Finding a crystal with the right effective hole mass among crystals that contain caesium

Our goal is to find, among 11 crystals that contain caesium, a crystal with an effective hole mass of 1.9 mₑ, to within 0.1 mₑ. The effective hole mass is calculated with PBEsol in FLEUR, one candidate at a time. The geometry of each crystal comes from an earlier relaxation with r2SCAN. We start from what earlier calculations tell us about the band gap of each candidate:

```
candidate         structure  band gap (eV)
CsGeBr3    cubic perovskite          0.502
CsPbBrCl2            P4/mmm          1.639
CsPbBr3    cubic perovskite          1.575
CsCaBr3    cubic perovskite          4.295
CsF               rock salt          5.289
CsGeCl3    cubic perovskite          0.757
CsMgBi               P4/nmm          0.447
CsLi2Sb             Heusler          0.730
CsAu3Te2              P-3m1          2.008
CsMgSb               P4/nmm          0.813
CsPbIF2              P4/mmm          2.041
```

We can use a trend from earlier results: among crystals that contain caesium, the band gap and the effective hole mass mostly rise together. So when the effective hole mass should be larger, we pick a candidate whose band gap is larger.

First up is CsMgSb, with an effective hole mass of 0.5 mₑ. This is below the target. The next crystal is CsF, whose band gap of 5.289 eV is larger. It gives 1.9 mₑ. That matches the target of 1.9 mₑ, and we can stop after two runs.